## Selection among films with (11-20) faces by electron affinity

Among 15 films with (11-20) faces, one with an electron affinity of 4.15 eV, within 0.10 eV, is sought. Calculations use PBE in Quantum ESPRESSO, one candidate per run.

For each candidate, band gap is already available from earlier calculations:

```
candidate	crystal structure	film	band gap (eV)
ScAl2InN4(11-20)	R-3m	6.2 Å	0.182
Sr2IBrCl2(11-20)	R3m	7.2 Å	3.658
WO3(11-20)	P6/mmm	12.4 Å	0.182
Cs2PtI3Cl3(11-20)	R3m	4.0 Å	1.631
MgCd4Se5(11-20)	R3m	4.4 Å	2.045
Cd4HgS5(11-20)	R3m	8.4 Å	1.381
ZnCdO2(11-20)	R3m	6.9 Å	0.911
MgCd2Te3(11-20)	P3m1	9.3 Å	1.699
In2PN(11-20)	P3m1	9.7 Å	0.327
B2PN(11-20)	P3m1	4.3 Å	0.203
AlInSbAs(11-20)	R3m	6.6 Å	0.382
Cd5Te4S(11-20)	R3m	4.6 Å	1.946
GaCuS2(11-20)	P3m1	3.8 Å	1.843
MgBeO2(11-20)	P3m1	4.5 Å	3.289
K2BrCl(11-20)	R-3m	9.2 Å	3.994
```

The choice of candidate follows a trend seen in earlier results for films with (11-20) faces. There, a larger band gap mostly comes with a smaller electron affinity. Candidate 1: Cs2PtI3Cl3(11-20). Result: 4.30 eV. To bring the value down, a crystal with a larger band gap is taken: GaCuS2(11-20), at 1.843 eV. Its result is 3.61 eV. To raise the value, a crystal with a smaller band gap is taken: MgCd2Te3(11-20), at 1.699 eV. Its result is 3.77 eV. After three runs, the search ends with no crystal found. On the evidence and the guiding rule, the required band gap lies between 1.631 eV and 1.699 eV, and no remaining candidate has a band gap in that range. The nearest value obtained was that of Cs2PtI3Cl3(11-20), 4.30 eV.